# Finding the share of Mg replaced by Ca that gives MgSe (zinc blende) a target density

We look for the share of Mg replaced by Ca at which MgSe (zinc blende) has a density of 2.716 g/cm³, within 0.020 g/cm³, using MACE-MPA-0 calculations in MACE. Calculations are available only at the following settings: 0, 16.7, 66.7, 83.3 and 100 %.

At 0 %, the result is 3.165 g/cm³. Starting at an extreme setting gave a value above the target. The remaining candidates therefore all lie on one side, and 16.7 % is tried next. The result is 3.099 g/cm³. Continuing in the same direction, the run at 66.7 % yields 2.890 g/cm³. The direction was right, the step too small. A run at 100 %, further on, gives 2.706 g/cm³. After four runs, the setting 100 % gives 2.706 g/cm³ and meets the target of 2.716 g/cm³. Interpolating between the runs puts the exact value of 2.716 g/cm³ at about 98.2 %.